We search for the share of Te replaced by Se that brings the lattice parameter c of AlAgTe2 (I-42d) to 11.6892 Å, with a tolerance of 0.1000 Å. Each run uses r2SCAN in VASP. The calculations can be set up for the following settings and no others: 0, 50, 75 and 100 %.

Starting at 75 % gives 11.2008 Å.

The result falls short of the target. A second run at 50 % is needed to see the trend, and it yields 11.4461 Å.

Still on the same side of the target, we go on to 0 %. This gives 12.0989 Å.

Between the neighbouring settings 0 % and 50 % the result passes the target of 11.6892 Å, yet neither falls within the tolerance. The closer one is 50 %, at 11.4461 Å. By linear interpolation the target would be reached at about 31 %.